For OsB2 (Pmmn), the biaxial strain in the (010) plane is sought at which the product of resistivity and mean free path comes to 14.820 ×10⁻¹⁶ Ω m², within 0.030 ×10⁻¹⁶ Ω m². Each run is a calculation with PBEsol in GPAW. The set of settings at which calculations were possible is limited to -1.2, 0, +1.2 and +2.4 %.

Calculated at 0 %, the value is 15.261 ×10⁻¹⁶ Ω m².

The value lies above the target. To establish the direction in which to proceed, a second run is made at +2.4 %, with the result 14.729 ×10⁻¹⁶ Ω m².

The target falls between the values found at 0 % and +2.4 %. An intermediate setting, +1.2 %, is chosen next and gives 14.804 ×10⁻¹⁶ Ω m².

This lies within the tolerance around the target of 14.820 ×10⁻¹⁶ Ω m², and the search ends after three runs.

Interpolating between the calculated points, a value of exactly 14.820 ×10⁻¹⁶ Ω m² would correspond to roughly +1.16 %.